Zn2Cd2SeS3 (R3m): the strain along [0001] under uniaxial stress needed for a target volume per atom

Calculations with r2SCAN in VASP determine at which strain along [0001] under uniaxial stress the volume per atom of Zn2Cd2SeS3 (R3m) reaches 23.04 Å³, to within 0.02 Å³. No setting other than -1.5, 0, +1.5 and +3 % can be run.

A first calculation at 0 % returns 23.17 Å³.

It is known that stretching a crystal usually gives it more volume. The value so far is too high, so the search continues with -1.5 %, which yields 23.04 Å³. The value falls within the tolerance, and no further runs are needed.